The aim is to find the biaxial strain in the (100) plane that gives RhIrO4 (Cmmm) a volume per atom of 11.154 Å³, within 0.030 Å³. This is worked out with a series of calculations using PBE in VASP. Results can be obtained for -2, -1, 0, +1 and +2 % and nothing in between.

The search opens at 0 %, with a result of 10.813 Å³. With the current value too low, we can use a simple physical fact. Stretching a crystal usually gives it more volume. Following this, the search moves to +1 % and obtains 10.979 Å³. The last two runs, joined by a straight line, reach the target at roughly +2.1 %. So the next run is at +2 %, the nearest setting available, giving 11.147 Å³. That is within the tolerance, so the search ends here after three runs.

For reference, here are all the runs, in the order they were carried out.

```
strain (%)  volume per atom (Å³)
0                         10.813
1                         10.979
2                         11.147
```